Screening crystals that contain nitrogen for a given density

This section asks which of 11 crystals that contain nitrogen reaches a density of 6.52 g/cm³, to within 0.10 g/cm³. Candidates are calculated one by one with MACE-MPA-0+D3(BJ) in MACE 0.3.16. For all candidates, the mean atomic mass is known in advance. It is listed in the following table.

| candidate | structure | mean atomic mass (u) |
|---|---|---|
| HfSi5N8 | R-3m | 30.78 |
| ScAlGa2N4 | P-42m | 33.43 |
| TiSi2GeN4O2 | P1 | 26.47 |
| In2PN | Pmc2_1 | 68.66 |
| In2PN | P-4m2 | 68.66 |
| Sc3AlIn2N6 | C2/m | 39.63 |
| Li7Cu2N3 | R-3m | 18.14 |
| Al3BP2N2 | P-4m2 | 22.71 |
| MgSiN2 | I-42d | 20.10 |
| Y3InN4 | Cmmm | 54.70 |
| LiH2N | I-4 | 5.74 |

For crystals that contain nitrogen, earlier results link mean atomic mass and density. Those with a higher mean atomic mass mostly have a higher density. This relation guides the choice. The first candidate is Sc3AlIn2N6. Its density comes out as 5.86 g/cm³. Since the result is too low, Y3InN4 is chosen next for its higher mean atomic mass of 54.70 u. It yields 6.49 g/cm³. The target was 6.52 g/cm³, and this result lies within the tolerance. This crystal is therefore the one that was sought.